## Cs2AgBiBr6 (Fm-3m): finding the biaxial strain in the (001) plane that gives a chosen volume per atom

This section determines the biaxial strain in the (001) plane at which Cs2AgBiBr6 (Fm-3m) attains a volume per atom of 36.065 Å³, with a tolerance of 0.050 Å³. All runs use PET-MAD-S 1.6 in UPET. The settings open to calculation are -2.4, -1.6, -0.8 and 0 %.

Starting at -2.4 %, we obtain 35.323 Å³. The current value is too low. Since stretching a crystal usually gives it more volume, the setting should move accordingly. The next run uses -1.6 %. Its value is 35.681 Å³. A straight line through the last two runs reaches the target at about -0.74 %. The nearest available setting is -0.8 %, and it gives 36.057 Å³. At -0.8 %, the value of 36.057 Å³ lies within the tolerance. The search ends after three runs.